**Selecting from crystals of space group Immm by net spin moment per atom outside the frozen 4f shells**

The target is a net spin moment per atom outside the frozen 4f shells of 1.28 μB, with a tolerance of 0.06 μB. We compute candidates from 12 crystals of space group Immm one after the other, using PBE in VASP. The following table gives the volume per atom of the candidates, as obtained in earlier calculations.

```
candidate    volume per atom (Å³)
SmCr4Ga6Fe2                  14.8
HoAl6Fe2Ni4                  13.8
ErGa6Fe6                     14.2
TmAl6Fe2Co4                  13.6
Ho3Mn4Sn4                    21.9
NdTi2Co10                    12.9
Tm3Mn4Cd4                    21.4
Tm6GaNi2                     23.4
ErFe10Mo2                    13.2
NdFe10Re2                    13.4
HoFe4Bi12                    26.6
TmCr2Fe10                    12.5
```

Among crystals of space group Immm, a larger volume per atom has mostly gone together with a smaller net spin moment per atom outside the frozen 4f shells in earlier results, and the search makes use of this.

Candidate one is Ho3Mn4Sn4, which yields 1.19 μB.

To raise the result, we pick Tm3Mn4Cd4, whose volume per atom is smaller at 21.4 Å³. The calculation gives 0.00 μB.

Against the rule of thumb, Tm3Mn4Cd4 takes us further from the target, so the volume per atom alone does not decide. The search goes on. To raise the result, we pick NdTi2Co10, whose volume per atom is smaller at 12.9 Å³. The calculation gives 0.84 μB.

Too low. Next comes TmCr2Fe10, with a smaller volume per atom of 12.5 Å³. We obtain 1.31 μB.

The result lies within the tolerance. We take this crystal as the answer and end the search.